For LaInO3 (R-3c), we want to find the strain along [0001] under uniaxial stress at which the transverse strain comes to 0.20 %, within 0.05 %. We answer this with calculations using PBEsol in Quantum ESPRESSO. To answer this, we work with a short list of settings: -2, -1, +1 and +2 %. No other settings can be used for the runs.

The first run, at −2 %, gives 0.46 %. Let us use what we know from physics. The current value is too high, and a crystal that is stretched in one direction usually shrinks across it. That points us toward +1 %, and the calculation gives −0.22 %. A linear estimate from the last two runs puts the target at about −0.9 %. The nearest setting we can use is −1 %, which gives 0.23 %. This is close enough to the target of 0.20 %, so the search ends after three runs.